Searching among crystals with the Heusler structure for a crystal with a given minimum optical phonon frequency

I want to find, among 13 crystals with the Heusler structure, one with a minimum optical phonon frequency of 170.6 cm⁻¹ within 5.0 cm⁻¹. Each candidate is calculated separately with LDA in SIESTA. The table lists the mean atomic mass, which I already have for all candidates.

| candidate | mean atomic mass (u) |
|---|---|
| Li2CdPb | 83.37 |
| Sc2ZnGa | 56.25 |
| NbAlRu2 | 80.51 |
| Al2CuRh | 55.10 |
| AlGaNi2 | 53.52 |
| YInAu2 | 149.42 |
| LiSc2Rh | 49.94 |
| YInCu2 | 82.70 |
| AlRu2W | 103.24 |
| NbAgRu2 | 100.73 |
| Mn2MoSi | 58.48 |
| Al2CoPt | 76.99 |
| LiSc2Ru | 49.48 |

Among crystals with the Heusler structure, a higher mean atomic mass has mostly gone with a lower minimum optical phonon frequency in earlier results, and this guides my choice. I begin with AlRu2W and get a minimum optical phonon frequency of 146.1 cm⁻¹. The result is below the target. Next I try Li2CdPb, whose mean atomic mass is lower (83.37 u), and obtain 85.3 cm⁻¹. The value for Li2CdPb moved the wrong way. The mean atomic mass is clearly not the only thing that counts, and I continue. Since that falls short, I pick LiSc2Ru, with the lower mean atomic mass of 49.48 u. Its result is 169.3 cm⁻¹. With this I have found the crystal for the target of 170.6 cm⁻¹ after three runs.